## Which pressure gives SiO2 (P6_3/mmc) the wanted lattice parameter a

We search for the pressure that brings the lattice parameter a of SiO2 (P6_3/mmc) to 5.164 Å, with a tolerance of 0.003 Å. Each run uses non-SCC DFTB in DFTB+. The calculations can be set up for the following settings and no others: 0, 2, 4 and 6 GPa.

A first run at 6 GPa returns 5.104 Å.

So far the result is too low. We know that pressure usually shortens the lattice parameters. This points to 4 GPa as the next setting, which gives 5.122 Å.

From the last two runs, a linear estimate gives roughly -0.7 GPa. The nearest setting is 0 GPa, with a result of 5.163 Å.

This meets the target of 5.164 Å within the tolerance, and the search stops.